Task: find the pressure at which the mean nearest-neighbour distance of Ta3VO10 (Pm) reaches 1.897 Å, within 0.001 Å. Each trial is a MACE-MPA-0+D3(BJ) calculation in MACE. You may choose from 0, 2, 4, 6 and 8 GPa, and no other settings are possible.

The first run, at 6 GPa, gives 1.900 Å. So far the result is too high, and it is known that pressure usually brings the atoms closer together. The search therefore continues with 8 GPa and obtains 1.897 Å. With this, the result is within the tolerance and we stop after two runs.